Which biaxial strain in the (001) plane brings the strain normal to the plane of Si3Sn2 (Cm) to 0.91 %, within 0.20 %? GFN1-xTB calculations in tblite 0.8.0 are made at several settings to find out. Runs are available only at -2, -1, +1 and +2 %.

At −2 %, the first result is 2.15 %. So far the value was too high. The next setting, −1 %, lies on the side indicated by the fact that a crystal that is stretched in a plane usually gets thinner across it. Its result was 1.03 %. With 1.03 % at −1 %, the target of 0.91 % is met after two runs.